Target: a band gap of 1.47 eV for GaN (zinc blende), within 0.02 eV. Setting: uniaxial strain along z. Method: PBE in the unnamed code. Runs can be done only at -3, -2.5, -2, -1.5, -1, -0.5, 0, +0.5, +1, +1.5, +2, +2.5 and +3 %, and at no other settings.

At +1.5 %, the first result is 1.42 eV. The result falls short of the target. To see which way to go, a second run at +1 % follows, giving 1.46 eV. Close enough to 1.47 eV, so no further runs are needed.